The question is which biaxial strain in its plane brings the electron affinity of BiSbTeSe2 (single layer) to 4.93 eV, within 0.02 eV. Calculations with PBE in GPAW 26.7.0 answer it. The set of possible settings is limited to 0, +1, +2 and +3 %.

Run one is at 0 %. It gives 4.82 eV. The first setting lay at the edge of the range. The resulting value was too low. The search could only continue in one direction. It continued with +1 %. The value there is 4.94 eV. This is close enough to 4.93 eV. The search is complete.